We look among 14 crystals that contain germanium for one with a density of 4.01 g/cm³, within 0.30 g/cm³. The density is calculated for one candidate at a time, with PBE in GPAW.

The known mean atomic masses of the candidates are as follows.

\begin{tabular}{lr}
\hline
candidate & mean atomic mass (u) \\
\hline
NaLiGe2 (C2/c) & 44 \\
GeSnTe2 (Cm) & 112 \\
LuCo6Ge6 (P6/mmm) & 74 \\
TiGe (zinc blende) & 60 \\
TiGe2N4 (R3m) & 36 \\
LaPt2SiGe (P4/nmm) & 126 \\
Si3GeSn2 (P3m1) & 66 \\
Ba2Ge (Pnma) & 116 \\
HfTaCo4Ge4 (Cmmm) & 89 \\
HfGe5N8 (Pm) & 47 \\
Ti3GeO8 (Immm) & 29 \\
Si5GeSn4 (Cm) & 69 \\
Ta3V3GaGe (R3) & 105 \\
Ge2Sn5C (Pm) & 94 \\
\hline
\end{tabular}

The choice follows a trend from earlier results for crystals that contain germanium: where the mean atomic mass is higher, the density is mostly higher.

1. First, NaLiGe2: the density is 2.70 g/cm³.
2. Since the value is too low, we try TiGe. Its mean atomic mass of 60 u is higher. The result is 4.01 g/cm³.

This is the crystal sought. In total, two runs were made.